## Tuning the band gap of ZnGa4CdO8 (C2/m) by share of Ga replaced by Al

The task is to find the share of Ga replaced by Al at which the band gap of ZnGa4CdO8 (C2/m) reaches 2.3 eV, within 0.1 eV. This is determined by calculations with HSE06@PBE in GPAW. The crystal structures had been relaxed with PBE before these calculations. Calculations are available only at the following settings: 0, 25, 50, 75 and 100 %.

At 100 %, the calculated value is 4.1 eV. Because the first run was made at an end setting and gave a value above the target, the search can continue on one side only. The next run uses 75 % and gives 3.6 eV. A straight line through the last two points meets the target at about 10 %, so the next run is at 0 %, the nearest available setting. It gives 2.3 eV. This is within the tolerance, and the search ends.